## Screening crystals of four elements for a target effective hole mass

The task is to find, among 13 crystals of four elements, a crystal with an effective hole mass of 0.619 mₑ to within 0.050 mₑ. Each candidate is calculated in turn with PBE in GPAW. The calculations start from structures that had already been relaxed with r2SCAN. The band gap of each candidate is known from earlier calculations and is listed in the following table.

```
candidate,structure,band gap (eV)
ZrSi2GeO8,C2/m,3.031
Zn12Te10SeS,P1,1.194
Mg3ZnCd2Te6,P31m,1.339
Al3Ga2Sb4As,Cm,0.576
MgZnGe2O4,Cm,1.175
Y2TaNbO8,P2,3.591
BeAl2P2S,P-6m2,0.492
ZnPb2Te2Se,P3m1,0.460
SnPbCl2F2,P4mm,2.576
SrZrAl2O6,P4/mmm,1.764
MgZn2CdO4,Pm,0.830
Mg3Zn2CdTe6,P31m,1.348
Mg3Zn3Se5S,Cm,1.714
```

The choice of candidates was guided by earlier results for crystals of four elements, in which a larger band gap mostly came with a larger effective hole mass. Starting with BeAl2P2S, the calculated effective hole mass is 0.401 mₑ. Since the result lies below the target, we turn to a crystal with a larger band gap, namely MgZn2CdO4 (0.830 eV), which yields 0.587 mₑ. This crystal therefore meets the target of 0.619 mₑ, which completes the search after two runs.